This brief seeks the pressure that brings the band gap of ZnGaTlO4 (R3m) to 0.434 eV within 0.006 eV, using WC in SIESTA 5.4.2. No settings other than 0, 1.5, 3 and 4.5 GPa are available for calculation.

The first run, at 0 GPa, gives 0.385 eV. The search began at one end of the range, where the value came out too low. Moving to the only side left, 3 GPa gives 0.473 eV. By a linear estimate the target lies at about 1.7 GPa. The nearest setting is 1.5 GPa, and it returns 0.430 eV. This is within the tolerance, so the search ends.